The target is a change in volume per atom of 1.05 %, within 0.07 %, among 8 barium-doped crystals that contain oxygen. Calculations with PET-MAD-S 1.6 in UPET 0.3.1 were done for one candidate at a time.

Values of the distance to the site's neighbours from earlier calculations are available for all the candidates and are listed in the table.

| candidate | crystal structure | defect | mean distance to neighbours (Å) |
|---|---|---|---|
| KBe2BO3F2 | R32 | Ba-doped, cell of 36 atoms | 2.709 |
| Sr2TiRuO6 | P4/mmm | Ba-doped, cell of 40 atoms | 2.809 |
| CsOs2O6 | Fd-3m | Ba-doped, cell of 36 atoms | 2.961 |
| ZrO2 | P4_2/nmc | Ba-doped, cell of 48 atoms | 2.584 |
| SrTiO3 | cubic perovskite | Ba-doped, cell of 40 atoms | 2.806 |
| SrCaTi2O6 | I-42m | Ba-doped, cell of 40 atoms | 2.792 |
| Sr2ScBiO6 | R-3 | Ba-doped, cell of 40 atoms | 2.640 |
| K3Nb3B2O12 | P31m | Ba-doped, cell of 40 atoms | 3.046 |

For barium-doped crystals that contain oxygen, earlier results suggest that a larger distance to the site's neighbours usually goes with a smaller change in volume per atom. This trend helped to decide which candidate to try next. For the first candidate, Ba-doped CsOs2O6, the change in volume per atom is -1.03 %. Since the result is too low, I moved to Ba-doped KBe2BO3F2, whose distance to the site's neighbours is smaller at 2.709 Å, and this gives 1.63 %. The last two results give a linear estimate of about 2.764 Å for the distance to the site's neighbours. Among those left, Ba-doped SrCaTi2O6 comes nearest at 2.792 Å, and its result is 1.08 %. The result is within the tolerance of the target, which means this is the crystal being looked for. The search took three runs.